Selection of a crystal with a given Fermi velocity from a set of crystals that contain silicon

Among 10 crystals that contain silicon, the one with a Fermi velocity of 8.2 ×10⁵ m/s, within 0.3 ×10⁵ m/s, is sought. The Fermi velocity is calculated for one candidate at a time with r2SCAN+rVV10 in VASP 6.6.1. Prior to these calculations, all structures had been relaxed with rev-vdW-DF2. For all candidates, the mean atomic mass is available beforehand. The values are listed below.

```
candidate,mean atomic mass (u)
SiGe2C (P-6m2),46
SiSnAsP (R3m),63
InAgSi (I4mm),84
CaSiN2 (P-6m2),24
ZnSiN2 (P-6m2),30
SiPbAsP (R3m),85
SnGeSiC (R3m),58
SiSbBr (P3m1),77
InNiSi (I4mm),67
InAuSi (I4mm),113
```

For crystals that contain silicon, a higher mean atomic mass has been found in earlier results to go mostly with a higher Fermi velocity, and the selection was guided accordingly.

The first candidate is InAuSi, for which a Fermi velocity of 10.2 ×10⁵ m/s is obtained. Since the value is too high, the search moves to a lower mean atomic mass. For SiPbAsP, with 85 u, 10.5 ×10⁵ m/s is obtained. The result for SiPbAsP departs from the target despite the rule of thumb. Since the mean atomic mass is evidently not all that matters, the search is continued with the remaining candidates. With the result above the target, InNiSi is selected next for its lower mean atomic mass of 67 u. This yields 8.2 ×10⁵ m/s. This crystal is thus the one sought, and no further candidates were calculated. In total, three runs were made.